Adjusting biaxial strain in the (001) plane to bring CrP (Pnma) to a target mean nearest-neighbour distance

Aim of these runs: find the biaxial strain in the (001) plane at which the mean nearest-neighbour distance of CrP (Pnma) comes to 2.2894 Å within 0.0009 Å. Method: PBEsol, program: Quantum ESPRESSO. I can only run the calculations at -0.75, 0, +0.75 and +1.5 %.

At 0 % the first run gives 2.2830 Å.

The last result is too low, and stretching a crystal usually moves its atoms apart. I therefore chose +1.5 % as the next setting. Result: 2.2954 Å.

The linear estimate from the last two runs is about +0.77 %. Nearest setting available: +0.75 %. Result: 2.2893 Å.

That is inside the tolerance, and I need no further runs.